## The biaxial strain in the (001) plane at which Mg2GeO4 (I-42d) reaches a set in-plane stress

The in-plane stress of Mg2GeO4 (I-42d) depends on the biaxial strain in the (001) plane. The aim is a value of -0.50 GPa, within 0.04 GPa. The runs use rigid-ion Morse in LAMMPS. Calculations are available only at -3, -1.5, +1.5 and +3 %.

Run 1 is at +1.5 % and gives 0.90 GPa. A result that is too high calls for a change of setting. The change is chosen because more stretching needs more tensile stress. -3 % is taken next. It yields -0.62 GPa. The runs at -3 % and +1.5 % lie on either side of the target. A run at -1.5 % follows. Its result is -0.52 GPa. The result matches the target of -0.50 GPa within the tolerance. No further run is needed.